## Finding the right formation energy among crystals that contain hafnium

Our candidates are 13 crystals that contain hafnium. The goal is a formation energy of -2.831 eV/atom, within 0.080 eV/atom. Each calculation uses PBEsol in ABINIT 10.8.3 and covers one crystal. The mean atomic mass is already known for every candidate. Here it is:

| candidate | structure | mean atomic mass (u) |
|---|---|---|
| ZrHfTiN3 | I4mm | 59.93 |
| HfGa2MoO8 | Cm | 45.16 |
| HfGeO4 | Cmmm | 52.52 |
| RbHf2GaO6 | P4/mmm | 60.82 |
| Hf3Ge3N8 | R-3m | 61.82 |
| ZrHf2TiS8 | I-42m | 62.71 |
| HfGeO4 | I-4m2 | 52.52 |
| Ca3HfSnO7 | I4mm | 44.12 |
| HfNbMo2C2 | P3m1 | 81.22 |
| HfTa2C3 | I4/mmm | 96.07 |
| BaCaHf2O6 | P4/mmm | 63.04 |
| Hf3N4 | Fd-3m | 84.50 |
| ZrHf2Sn3N8 | C2/m | 65.46 |

We can lean on earlier results for crystals that contain hafnium. In those, crystals with a higher mean atomic mass mostly had a higher formation energy. The choice follows this trend.

1. The first candidate is HfGeO4 (I-4m2). Its formation energy comes out as -2.571 eV/atom.
2. Too high. The next candidate should have a lower mean atomic mass. We choose HfGa2MoO8, whose mean atomic mass is 45.16 u, and get -2.287 eV/atom.
3. The rule of thumb fails for HfGa2MoO8. Its result is further from the target. Other things matter besides the mean atomic mass. We go on. We are above the target. So we look for a lower mean atomic mass. Ca3HfSnO7, at 44.12 u, gives -2.778 eV/atom.

That is close enough to -2.831 eV/atom. This crystal is the one we wanted.